Matching a target formation energy among crystals that contain scandium

The aim was to find which of 12 crystals that contain scandium had a formation energy of -0.719 eV/atom, within 0.070 eV/atom. The formation energy was calculated with PET-MAD-S 1.6 in UPET, one candidate at a time.

For all candidates, the mean atomic mass had been known in advance:

```
candidate     structure  mean atomic mass (u)
MgSc3Ag4          Im-3m                 73.83
ScZr5VTe2          Amm2                 89.69
ScAl2Ru3          P-3m1                 67.02
YSc2Al2N5          R-3m                 30.28
YSc4N5             I4/m                 33.88
Sc3Ga2N5         I4/mmm                 34.43
Sc4Te2Se           R-3m                 73.43
Sc2In2P3F3           C2                 46.95
ScGe4Bi3Te10         Pm                124.36
ScGa2BN4           P3m1                 31.41
Sc3B5As8             Pm                 49.27
ScSi               Cmcm                 36.52
```

Since earlier results for crystals that contain scandium had mostly paired a higher mean atomic mass with a higher formation energy, this relation was used to pick the next candidate.

1. The search started with ScZr5VTe2, for which the result was -0.519 eV/atom.
2. The result exceeded the target, and MgSc3Ag4, whose mean atomic mass was 73.83 u, was chosen for its lower mean atomic mass. It gave -0.225 eV/atom.
3. Against the rule of thumb, the result for MgSc3Ag4 lay further from the target than before. The mean atomic mass thus did not account for everything, and the search proceeded. A result that high called for a lower mean atomic mass. The next candidate, Sc3B5As8, with a mean atomic mass of 49.27 u, gave -0.247 eV/atom.
4. Since the value was above the target, the search moved to a lower mean atomic mass with ScGa2BN4, at 31.41 u, which gave -0.764 eV/atom.

This crystal met the tolerance, and the search stopped after four runs.